We have 13 aluminium-doped crystals that contain nitrogen and want one whose change in volume per atom is -1.854 %, give or take 0.200 %. The change in volume per atom is calculated with the unnamed code at the r2SCAN level, one crystal at a time. Earlier calculations provide the following values of the distance to the site's neighbours for the candidates.

```
candidate  crystal structure                      defect  mean distance to neighbours (Å)
Ti2GaN              P6_3/mmc  Al-doped, cell of 32 atoms                             2.89
Zn3N2                   Ia-3  Al-doped, cell of 40 atoms                             1.92
Si3Ge3N8                Imm2  Al-doped, cell of 28 atoms                             1.87
Ga3InN4               P6_3mc  Al-doped, cell of 32 atoms                             1.91
CdCN2                   R-3m  Al-doped, cell of 64 atoms                             1.71
AgBC4N4                P-43m  Al-doped, cell of 40 atoms                             1.96
CuPN2                  I-42d  Al-doped, cell of 32 atoms                             1.84
Mg2SiGeN4               P2_1  Al-doped, cell of 32 atoms                             1.92
Y2CN2O2             P6_3/mmc  Al-doped, cell of 42 atoms                             1.69
Sc3In2N5                R-3m  Al-doped, cell of 30 atoms                             2.16
CrMo3N4                P-3m1  Al-doped, cell of 32 atoms                             2.04
BN               zinc blende  Al-doped, cell of 54 atoms                             1.75
GaInAsN           I2_12_12_1  Al-doped, cell of 32 atoms                             2.21
```

For aluminium-doped crystals that contain nitrogen, earlier results suggest that the change in volume per atom is mostly smaller where the distance to the site's neighbours is larger. This is our guide in choosing the next candidate.

We begin with Al-doped Si3Ge3N8, which gives a change in volume per atom of 0.236 %. The result is above the target, so the next candidate should have a larger distance to the site's neighbours. We choose Al-doped GaInAsN, with 2.21 Å, and get -1.844 %. This lies within the tolerance, so we have found our crystal after two runs.